## Determination of the biaxial strain in the (0001) plane at which NaYSe2 (R-3m) attains a given minimum direct gap

Calculations with PBEsol in Quantum ESPRESSO are used to determine the biaxial strain in the (0001) plane at which the minimum direct gap of NaYSe2 (R-3m) equals 2.645 eV, within 0.020 eV. The settings at which a calculation may be performed are restricted to -2.4, -1.6, -0.8 and 0 %.

A first run is made at -0.8 %, and a value of 2.598 eV is obtained.

This is too low, and from a single run the direction of the next step cannot be known. A second run is therefore made at 0 %, giving 2.674 eV.

Between -0.8 % and 0 %, which are neighbours among the available settings, the result passes through 2.645 eV. Neither value is within the tolerance, however. The setting 0 % comes closest, giving 2.674 eV. If a straight line is drawn between the two results, the target is met at about -0.31 %.